It was to be found at which thickness of a film with (110) faces the band gap of ZnTe (zinc blende) comes to 2.3 eV, within 0.1 eV. For this, calculations were run with optB86b-vdW in VASP. Structural relaxation had been carried out beforehand with r2SCAN. Runs can only be carried out at the following settings: 4.3, 8.6, 12.8 and 17.1 Å.

First, a run at 8.6 Å was made, giving 1.7 eV.

Too low a value was obtained, and one run does not show which way to go. A second run at 17.1 Å gave 1.4 eV.

The last step went the wrong way, so 4.3 Å, on the other side, was run next. It gave 2.3 eV.

The target of 2.3 eV is met within the tolerance, so no further runs were needed.